Calculations with PBEsol in the unnamed plane-wave code are used to determine the share of N replaced by O at which the maximum gap near the Fermi level of Ge3N4 (P6_3/m) equals 0.976 eV, within 0.060 eV. Runs can be performed at 0, 3.12, 6.25 and 12.5 %, and at no other setting.

The search starts at 0 %, with a result of 2.088 eV. The first run used the extreme setting at one end of the available range, and its value was already too high. Only settings on one side of it could therefore bring the value down, and the next run used 6.25 %, which gave 1.503 eV. Linear estimation from the last two runs places the target near 11.9 %. The closest available setting, 12.5 %, gives 0.982 eV. The deviation from the target is within the tolerance. The search therefore ends.

Table of all runs, listed in the order in which they were carried out:

| share replaced (%) | max. gap near the Fermi level (eV) |
|---|---|
| 0 | 2.088 |
| 6.25 | 1.503 |
| 12.5 | 0.982 |